Here, 11 crystals that contain selenium are candidates for an effective hole mass of 0.396 mₑ, with a tolerance of 0.009 mₑ. Their effective hole masses are calculated singly with revPBE+D3(BJ), run in SIESTA, until one fits. Previous calculations have established the band gap of all the candidates, which are summarised in the table below.

```
candidate     structure  band gap (eV)
SrMgTeSe            R3m            2.2
ZnCd2Te2Se         P3m1            0.7
Ga8Te2Se3S3        P3m1            0.4
Cd5HgTe2SeS3         Pm            0.4
MgCd2Te2Se         P3m1            0.8
Cd5HgTeSe2S3         Pm            0.4
MgSe          rock salt            2.0
Al8Te2Se3S3        P3m1            0.3
Cd5HgSe3S3           Pm            0.7
CaMgTeSe            R3m            2.1
Ga3InSe4           P3m1            0.6
```

The choice of candidates is guided by a trend seen in earlier results for crystals that contain selenium, in which a larger band gap is mostly accompanied by a larger effective hole mass. Calculated first, Cd5HgTeSe2S3 has an effective hole mass of 0.198 mₑ. The last result lies below the target, which points to a crystal with a larger band gap. MgSe, at 2.0 eV, produces 0.363 mₑ. With the value below the target, SrMgTeSe is chosen for its larger band gap of 2.2 eV. Its result is 0.432 mₑ. A linear estimate from the last two results gives a band gap of about 2.1 eV. CaMgTeSe is nearest among those left. Its band gap is 2.1 eV, and it gives 0.390 mₑ. This crystal fulfils the requirement, and no further candidates need to be examined.